Which of the crystals of space group I4/mmm reaches a target density

Calculations with MACE-MPA-0, run in MACE, are made one candidate at a time to find which of 11 crystals of space group I4/mmm reaches a density of 4.1 g/cm³, within 0.5 g/cm³.

Already available for all candidates is the mean atomic mass, shown in the table.

| candidate | mean atomic mass (u) |
|---|---|
| NbGa3 | 75.52 |
| La2Ag2Si3O10 | 43.40 |
| NiCu2 | 61.93 |
| Al5Ni2 | 36.04 |
| Sr2RhO4 | 48.88 |
| Zr4HfO10 | 46.89 |
| CuPt8 | 180.47 |
| CeRu2Si2 | 79.69 |
| Ga2InC2 | 55.66 |
| Re3Mo | 163.65 |
| K5Sr2Sb3 | 73.60 |

The choice here is guided by earlier results for crystals of space group I4/mmm: a higher mean atomic mass mostly comes with a higher density.

1. For La2Ag2Si3O10, the first candidate, the calculated density is 6.3 g/cm³.
2. Too high. A lower mean atomic mass should help, so Al5Ni2 (36.04 u) comes next and yields 4.3 g/cm³.

This crystal meets the target within the tolerance, which ends the search after two runs.